For MnN (I4/mmm), the question is which biaxial strain in the (100) plane gives a strain normal to the plane of 0.64 % within 0.10 %. Each run is a PBEsol calculation in VASP 6.6.1. The entries for this crystal cover -2, -1, +1 and +2 % and no other settings.

First run: +1 %, giving -0.61 %. The last result is too low. As a crystal that is stretched in a plane usually gets thinner across it, the next candidate is -1 %, whose run gives 0.64 %. This satisfies the tolerance. No more settings are tried.